For InN (wurtzite), the question is which biaxial strain in the (11-20) plane yields a maximum zone-centre phonon frequency without LO shift of 533.59 cm⁻¹, within 0.40 cm⁻¹. The answer is sought through PW91 calculations performed with SIESTA. Results can be obtained at -1, -0.5, 0, +0.5 and +1 %. Intermediate or additional settings are not available.

A first calculation is made at -1 %, with the result 534.71 cm⁻¹. An extreme setting was used for the first run, and the resulting value exceeded the target. The remaining settings all lie on one side of it. Of these, -0.5 % came next and gave 532.57 cm⁻¹. The results for the adjacent settings -1 % and -0.5 % enclose the target of 533.59 cm⁻¹, yet both lie outside the tolerance. The search thus ends without a match. The better of the two is -0.5 %, at 532.57 cm⁻¹. Linear interpolation between the results indicates a crossing at about -0.74 %.